To identify which of 8 films with (10-10) faces reaches a surface energy of 1.695 J/m², within 0.080 J/m², the candidates are calculated in turn with PBEsol in SIESTA 5.4.2.

Earlier calculations give the following values of the mean nearest-neighbour distance for the candidates.

| candidate | crystal structure | film | mean nearest-neighbour distance (Å) |
|---|---|---|---|
| HfN(10-10) | NiAs type | 10.9 Å | 2.212 |
| TiWN2(10-10) | P-3m1 | 7.4 Å | 2.076 |
| RhPb(10-10) | P6/mmm | 16.4 Å | 2.763 |
| Al2In(10-10) | CdI2 type | 8.0 Å | 2.783 |
| Pd(10-10) | hcp | 4.7 Å | 2.636 |
| LaCl3(10-10) | P6_3/m | 13.2 Å | 2.904 |
| CrAg2O2(10-10) | P-3m1 | 7.6 Å | 2.038 |
| TiCuSb(10-10) | P6_3/mmc | 7.8 Å | 2.654 |

For films with (10-10) faces, a larger mean nearest-neighbour distance has mostly been found together with a lower surface energy. The next candidate is chosen on this basis.

1. For LaCl3(10-10), taken first, the surface energy is found to be 0.234 J/m².
2. Too low a value is obtained, so the search moves to a smaller mean nearest-neighbour distance. For HfN(10-10), with 2.212 Å, the result is 2.574 J/m².
3. Too high a value is obtained, so the search moves to a larger mean nearest-neighbour distance. For Pd(10-10), with 2.636 Å, the result is 1.745 J/m².

With this result, the search is concluded. This crystal meets the target.